At which strain along [1-100] under uniaxial stress does the density of WN (P6_3/mmc) come to 15.76 g/cm³, within 0.01 g/cm³? This question is answered here with SevenNet-0 calculations in SevenNet. Only the settings 0, +0.75, +1.5 and +2.25 % were available for the runs.

At +1.5 %, the first calculation gives 15.80 g/cm³.

It is known that stretching a crystal usually lowers its density. As the current value was too high, this pointed towards +2.25 %, and that run returned 15.76 g/cm³.

This is close enough to the target of 15.76 g/cm³, so the search ended after two runs.